Picking one of the crystals of four elements by its volume per atom

The task was to find a crystal with a volume per atom of 25.1 Å³, within 0.7 Å³, among 12 crystals of four elements. Calculations used PBE in VASP 6.6.1, one crystal after another.

For each candidate, the mean atomic mass was known in advance. The table gives it.

```
candidate    structure  mean atomic mass (u)
ZnPtP2Te3         R-3m                 100.7
Ta2AlC2N          Pmmm                  71.2
YTaTe2I         P4/mmm                 130.4
AlIn2B2As        P-4m2                  58.9
Cu3Ag2RhIr6         P1                 138.6
BaPtPbSe3         P4mm                 129.4
Ba2MgWO6         Fm-3m                  57.9
CaH12Cl2O6        P321                  10.4
HgPtSeF3          Immm                  88.6
MgZn2TeS2         Pmmm                  57.8
MgCd2SO2          Pmmm                  52.2
PbHBrO            Pnma                  76.0
```

We relied on a trend seen in crystals of four elements. Where the mean atomic mass was higher, the volume per atom was mostly larger too. The next candidate was picked on that basis. First came MgCd2SO2. Its volume per atom was 16.5 Å³. Below the target. A crystal with a higher mean atomic mass was needed. We took ZnPtP2Te3 (100.7 u), which gave 24.8 Å³. The target was met by ZnPtP2Te3, at 24.8 Å³. That took two runs in all.